The formation energy of 12 crystals that contain aluminium is calculated one candidate at a time, with SCAN in VASP, until one comes within 0.02 eV/atom of −0.82 eV/atom.

The mean nearest-neighbour distance of each candidate, known from earlier calculations, is listed in the following table.

```
candidate     structure  mean nearest-neighbour distance (Å)
AlP         zinc blende                               2.3672
InAlN2            P-4m2                               1.9720
Al2SbAs           P-4m2                               2.5331
AlNi          CsCl type                               2.4731
GaAlAs2            P3m1                               2.4516
AlGa2SbAs2         P3m1                               2.4851
Hf2Al3Ni           R-3m                               2.6585
NbAl5Co4         P4/mmm                               2.4759
HfTaAl4           F-43m                               2.7197
AlP           rock salt                               2.5160
Al3Sb2As          I-4m2                               2.5806
AlCo          CsCl type                               2.4356
```

For crystals that contain aluminium, a larger mean nearest-neighbour distance has in earlier results usually been accompanied by a higher formation energy. The next candidate was selected accordingly. The search begins with Al2SbAs, which gives −0.37 eV/atom. To lower the result, a candidate with a smaller mean nearest-neighbour distance is selected: InAlN2 (1.9720 Å), giving −0.82 eV/atom. This crystal is therefore the one sought.